The question addressed is which pressure brings the mean nearest-neighbour distance of LiF (rock salt) to 1.95 Å, within 0.01 Å. Answers are obtained from WC calculations carried out in GPAW. Calculations are available only at the following settings: 0, 2.5, 5, 7.5 and 10 GPa.

The search begins at 2.5 GPa, where the result is 2.01 Å. So far the value is too high. It is known that pressure usually brings the atoms closer together. The search therefore moves to 5 GPa, and the result is 1.99 Å.

A linear estimate from the two latest runs gives approximately 10.0 GPa. The nearest available setting is 10 GPa, where the result is 1.95 Å. This is within the tolerance around the target, and no further runs are needed. The search required three runs in total.